La4N2O3 (P-6m2): adjusting pressure to reach a prescribed volume per atom

This search seeks the pressure for which La4N2O3 (P-6m2) has a volume per atom of 18.00 Å³, with a tolerance of 0.04 Å³. Each run is a PBE calculation performed in SIESTA. Within this study, a crystal can be evaluated at 0, 1.5, 3 and 4.5 GPa only.

The initial setting is 0 GPa. This gives 18.50 Å³. So far the value is too high. It is known that pressure lowers the volume per atom. The search therefore moves to 1.5 GPa, and the result is 18.24 Å³. A straight line through the last two results reaches the target at about 2.9 GPa. The nearest available setting, 3 GPa, gives 18.00 Å³. This value satisfies the tolerance, and the search therefore ends.